Finding the biaxial strain in the (001) plane that gives Ti3NbO8 (C222) the wanted density

This search looks for the biaxial strain in the (001) plane that brings the density of Ti3NbO8 (C222) to 4.094 g/cm³, within 0.004 g/cm³, using MACE-MPA-0 in MACE. We can run at -1, -0.5, 0, +0.5 and +1 %, nothing in between.

A first calculation at -1 % yields 4.136 g/cm³.

Current result too high, and stretching a crystal usually lowers its density, so the search moves to 0 %. Result: 4.093 g/cm³.

Close enough to 4.094 g/cm³, and the search stops here.